Selection among crystals of space group P-3m1 of a crystal with a prescribed longitudinal speed of sound

The following question is considered: which of 12 crystals of space group P-3m1 has a longitudinal speed of sound of 7.013 km/s, within 0.200 km/s? The longitudinal speed of sound is obtained with LDA in Quantum ESPRESSO, one candidate after another. Values of the mean nearest-neighbour distance are available from earlier calculations for all candidates and are summarised in the following table.

```
candidate  mean nearest-neighbour distance (Å)
MgBe2P2                                   2.27
Hf2TiC3                                   2.23
CrWMo2N4                                  2.10
ScInCu2O4                                 1.88
MgBe2N2                                   1.83
MgBe2As2                                  2.36
AlIn2As3                                  2.71
Sn3TeSe2                                  2.98
SrIn2H2                                   2.05
Hf2TaC3                                   2.25
Ba3Zn2Cd                                  3.42
Ti3RuOs2                                  2.62
```

Earlier results for crystals of space group P-3m1 show that those with a larger mean nearest-neighbour distance mostly have a lower longitudinal speed of sound. This is used to guide the choice of candidates.

For the first candidate, AlIn2As3, the calculation gives 4.306 km/s. To raise the result, a crystal with a smaller mean nearest-neighbour distance is required, and Hf2TiC3, with 2.23 Å, is selected. It gives 6.954 km/s. The result lies within the tolerance of the target, so this is the crystal that was looked for, and the search is concluded after two runs.